Search over strain along [100] under uniaxial stress for a target volume per atom in NbRu3O8 (Cmmm)

This section determines the strain along [100] under uniaxial stress that gives NbRu3O8 (Cmmm) a volume per atom of 10.96 Å³, within 0.01 Å³, from PBE calculations in Quantum ESPRESSO 7.5. The available settings are limited to -4.5, -3, -1.5 and 0 %.

A first run at 0 % gives a value of 10.98 Å³. The current value is too high. Since stretching a crystal usually gives it more volume, the next run uses −1.5 % and gives 10.95 Å³. The search therefore ends after two runs, since the result falls within the tolerance.